# Which biaxial strain in the (001) plane brings TiS3 (P2_1/m) to the target band gap?

Here we search for the biaxial strain in the (001) plane at which the band gap of TiS3 (P2_1/m) equals 0.975 eV to within 0.010 eV, using HSE06 in VASP 6.6.1. For the structures, we relied on a prior relaxation with PBE+D3(BJ). The settings we can compute are limited to -1.5, -1, -0.5 and 0 %.

At 0 %, the first run gives 1.130 eV. A first run at the outermost setting gave a value that was too high. The only way to go from there is toward the other end, so we tried -0.5 % next and got 1.065 eV.

A linear estimate based on the last two runs gives about -1.19 %. The closest available choice is -1 %, which yields 0.980 eV. That is within the tolerance, so the search stops here.